We require a crystal, from 11 crystals that contain aluminium, whose density is 3.09 g/cm³ (tolerance 0.07 g/cm³). Each candidate is calculated in turn with CP2K at the PBE+D4 level. Known values of mean atomic mass for the candidates are as follows.

| candidate | structure | mean atomic mass (u) |
|---|---|---|
| Li2AlGaO4 | Pc | 21.8 |
| AlGaSbAs | R3m | 73.3 |
| MgAl3 | Cmmm | 26.3 |
| AlGa3In2Sb6 | P31m | 99.7 |
| AlGa2As2P | Imm2 | 57.9 |
| Al2GaAs3 | P3m1 | 58.1 |
| Al2SbP | P-4m2 | 51.7 |
| Al2GaInAsP3 | Pmm2 | 50.8 |
| Al2AsP | P-4m2 | 40.0 |
| Al2In2SbAs2P | Pmm2 | 73.3 |
| Al3GaP4 | P-43m | 34.3 |

In crystals that contain aluminium, earlier calculations show the density tending to be higher when the mean atomic mass is higher. Candidates are chosen with this in mind.

The first candidate is AlGaSbAs, with a density of 4.67 g/cm³. Being too high, this points towards a lower mean atomic mass. The candidate Al3GaP4, with a mean atomic mass of 34.3 u, gives 2.81 g/cm³. From the last two results, a linear estimate puts the target at a mean atomic mass of roughly 40.2 u. Among those left, Al2AsP is nearest with 40.0 u. It yielded 3.09 g/cm³. The result lies within tolerance of the target of 3.09 g/cm³, so the search closes with this crystal.